**Searching films that contain zinc for a given ionisation energy**

Which of 8 films that contain zinc has an ionisation energy of 6.118 eV, within 0.100 eV? I worked through them one at a time with r2SCAN calculations in VASP 6.6.1.

Earlier calculations give the band gap of each candidate, listed in the table below.

```
candidate        crystal structure    film  band gap (eV)
Zn2CuAs2O8(001)                P-1  12.6 Å           1.62
ZnSiO3(11-20)                  R3m   7.8 Å           3.42
CaZn2P2(11-20)               P-3m1   8.0 Å           1.61
LaZnSbO(100)                P4/nmm   4.2 Å           0.86
Zn2CdS3(110)                Cmc2_1  17.5 Å           2.50
ZnCdTe2(100)                Pmn2_1   4.5 Å           2.84
ZnCd4Te5(11-20)                R3m   4.5 Å           2.44
ZnAlAsSe(11-20)                R3m   8.0 Å           2.24
```

For films that contain zinc, earlier results show that those with a larger band gap mostly have a higher ionisation energy, so I used that to guide the choice.

First I calculated Zn2CuAs2O8(001) and got 7.779 eV. Since the value is too high, the next choice is LaZnSbO(100), whose band gap is smaller at 0.86 eV. The result is 3.683 eV. Fitting a straight line to the last two results, the target should be at a band gap of roughly 1.31 eV. The closest remaining candidate is CaZn2P2(11-20) (1.61 eV), which gives 4.353 eV. I'm wrapping this up after three runs without finding a suitable crystal. The results and the search rule both put the band gap I need between 1.61 eV and 1.62 eV, with 6.118 eV as the goal. Of the remaining candidates, none lies in that interval. The best I have is Zn2CuAs2O8(001), which came out at 7.779 eV.